**Setting the in-plane stress of MgGeN2 (Pna2_1) by adjusting the biaxial strain in the (001) plane**

For MgGeN2 (Pna2_1), I determine with PET-OMat-S calculations in UPET 0.3.1 the biaxial strain in the (001) plane at which the in-plane stress comes to -4.908 GPa within 0.500 GPa. For this question I was limited to -1.5, -0.75, +0.75 and +1.5 %.

My first run, at -0.75 %, gives -2.518 GPa.

At this point my result was too high. It is known that more stretching needs more tensile stress, so the next setting I chose was -1.5 %, and it yielded -5.209 GPa.

This is close enough to -4.908 GPa to meet the tolerance, and I stopped there.